### Matching a required Debye temperature among crystals of two elements

Among 12 crystals of two elements, which one reaches a Debye temperature of 625.52 K within 20.00 K? r2SCAN calculations in VASP test one candidate at a time. The table gives the mean nearest-neighbour distance of the candidates, known from earlier calculations.

| candidate | structure | mean nearest-neighbour distance (Å) |
|---|---|---|
| Ir2P | antifluorite | 2.406 |
| SiO2 | Pbcn | 1.765 |
| InS | Pnnm | 2.525 |
| RbF | rock salt | 2.818 |
| CaPb3 | Cu3Au type | 3.482 |
| MgCd | R-3m | 3.038 |
| IrSi2 | fluorite | 2.459 |
| MnO2 | Fd-3m | 1.905 |
| CuO | rock salt | 2.096 |
| Mg2Cu | antifluorite | 2.698 |
| VMo | Cmmm | 2.612 |
| WMo3 | Fm-3m | 2.736 |

Earlier results for crystals of two elements show that those with a larger mean nearest-neighbour distance mostly have a lower Debye temperature. This guides the choice among the candidates.

Starting with CuO, the result is 385.93 K. The value is too low. With a smaller mean nearest-neighbour distance of 1.765 Å, SiO2 is next and gives 1235.83 K. A straight line through the two latest results gives about 2.003 Å for the mean nearest-neighbour distance. The nearest candidate left, MnO2 at 1.905 Å, gives 614.31 K. The result lies within the tolerance, so this crystal is the one sought. The search took three runs.